## Which of the crystals of space group P31m has the shear modulus I want?

Among 15 crystals of space group P31m, I looked for a shear modulus of 39.16 GPa to within 4.00 GPa, calculating one candidate at a time with SevenNet-l3i5 in SevenNet 0.13.0. I started from earlier calculations, which provide the volume per atom of every candidate, as listed below.

```
candidate     volume per atom (Å³)
Si6Ge5Sn                     22.84
Al6As5P                      22.98
Tl3As5O9                     22.59
AlGa3In2N6                   12.85
B6Sb3AsP2                    14.91
In6Sb3As2P                   32.48
Al6AsP5                      21.24
Sc5AlN6                      13.00
Al5GaN6                      10.80
MgZn2Cd3Te6                  33.86
Ga6Sb3As2P                   26.00
PtPb2                        27.20
Zr3Hf2NbC3N3                 12.35
Rb3As5O9                     22.04
Si6SnC5                      12.95
```

Earlier results offer a useful hint for crystals of space group P31m. Those with a larger volume per atom mostly have a lower shear modulus, so I chose with that in mind. I started with Ga6Sb3As2P, which gives 23.85 GPa. The value is too low, so the next candidate has a smaller volume per atom: Al6As5P, at 22.98 Å³, giving 32.24 GPa. A straight line through the last two results puts the target at a volume per atom of about 20.49 Å³. Of the remaining candidates, Al6AsP5 comes nearest (21.24 Å³), and it gives 39.23 GPa. This is the crystal I was looking for, and the search ends after three runs.